The task is to find, among 9 crystals of three elements, a crystal whose maximum zone-centre phonon frequency without LO shift is 408.67 cm⁻¹ to within 10.00 cm⁻¹. I run MACE-MPA-0 calculations in MACE for one candidate after another. I start from the mean nearest-neighbour distance of each candidate, known from earlier calculations:

| candidate | mean nearest-neighbour distance (Å) |
|---|---|
| Mg7ZnSe8 (Cmmm) | 2.7318 |
| In6CS (P-6m2) | 2.4864 |
| Fe2PI (R-3m) | 2.4525 |
| NbMoN (P3m1) | 2.1275 |
| Hg2Pb3S5 (C2/m) | 2.7875 |
| Ta2Co5Ir (Amm2) | 2.5239 |
| Nb2CoSi2 (Immm) | 2.4177 |
| CaZnO2 (P-6m2) | 2.1797 |
| Ti3NbO8 (C222) | 1.9744 |

For crystals of three elements, earlier results suggest that the maximum zone-centre phonon frequency without LO shift is mostly lower where the mean nearest-neighbour distance is larger. I let this guide the search.

First I calculate Mg7ZnSe8, which gives 299.23 cm⁻¹.

To bring the value up, I go to a crystal with a smaller mean nearest-neighbour distance: Ta2Co5Ir (2.5239 Å). It gives 248.06 cm⁻¹.

The rule of thumb fails for Ta2Co5Ir: its result lies further from the target. So the mean nearest-neighbour distance is only part of the picture, and I keep searching. To bring the value up, I go to a crystal with a smaller mean nearest-neighbour distance: CaZnO2 (2.1797 Å). It gives 484.09 cm⁻¹.

That is too high, so I turn to a crystal with a larger mean nearest-neighbour distance: Nb2CoSi2, whose mean nearest-neighbour distance is 2.4177 Å. It gives 403.60 cm⁻¹.

That matches the target of 408.67 cm⁻¹, and I stop after four runs.